Matching a target maximum gap near the Fermi level within point defects in crystals that contain lead

The search covers 11 point defects in crystals that contain lead. The goal is a maximum gap near the Fermi level of 0.80 eV within 0.05 eV, calculated for each candidate in turn with r2SCAN in the unnamed code. Earlier calculations give the distance to the site's neighbours for every candidate. We collect these values in the following table.

```
candidate    crystal structure                      defect  mean distance to neighbours (Å)
PbSe                 rock salt                    12.5% Hf                            2.721
PbSbS2Br                  C2/m   P-doped, cell of 30 atoms                            2.755
Mg2Pb4Se3S3                 Cm  Sb-doped, cell of 24 atoms                            3.060
SrTi2PbO6                 Pmm2  Sn-doped, cell of 40 atoms                            2.046
MgPb5Se4S2                C2/m  In-doped, cell of 48 atoms                            3.018
Pb3TeS2                  P-3m1  Cl-doped, cell of 24 atoms                            3.225
KNaLi6Pb2O8                 P1  Cd-doped, cell of 36 atoms                            2.169
CdPbSeS                    R3m  In-doped, cell of 28 atoms                            2.721
CuPb2TeO6                 I4/m   P-doped, cell of 50 atoms                            2.317
Pb3SeS2                 I4/mmm  As-doped, cell of 30 atoms                            2.978
Sn2PbSe2S                 P3m1  Sb-doped, cell of 24 atoms                            2.928
```

Past results for point defects in crystals that contain lead guide the search. In these crystals a larger distance to the site's neighbours mostly means a smaller maximum gap near the Fermi level.

The first candidate is Sn-doped SrTi2PbO6, and its maximum gap near the Fermi level comes out as 2.68 eV. Since the value exceeds the target, Sb-doped Mg2Pb4Se3S3 comes next, with a larger distance to the site's neighbours of 3.060 Å. It gives 0.55 eV. A straight line through the last two results puts the target at a distance to the site's neighbours of about 2.941 Å. Of the candidates left, Sb-doped Sn2PbSe2S comes nearest with 2.928 Å, and it gives 0.20 eV. Sb-doped Sn2PbSe2S goes against the rule of thumb and takes the value further from the target. Clearly the distance to the site's neighbours alone does not decide, and you carry on. To raise the value, you take PbSe with 12.5% Hf, with a smaller distance to the site's neighbours (2.721 Å), and obtain 0.83 eV. The value is close enough to 0.80 eV, so this crystal is the answer.